Finding the biaxial strain in the (0001) plane that gives GaInAsP (R3m) the band gap I want

To find the biaxial strain in the (0001) plane at which GaInAsP (R3m) has a band gap of 0.53 eV (within 0.01 eV), I ran a series of r2SCAN+D3(BJ) calculations with GPAW 26.7.0. The crystal structures were relaxed beforehand with LDA. Keep in mind that the available settings are limited to -2.4, -1.2, 0, +1.2 and +2.4 %.

At 0 %, the first result is 0.46 eV.

That is too low, and since a single run does not show which way to go, a second run was made at +1.2 %, giving 0.42 eV.

A linear estimate from the last two results points to roughly -2.1 %. Running at -2.4 %, the nearest setting to that, gives 0.53 eV.

The result is within the tolerance, which ends the search after three runs.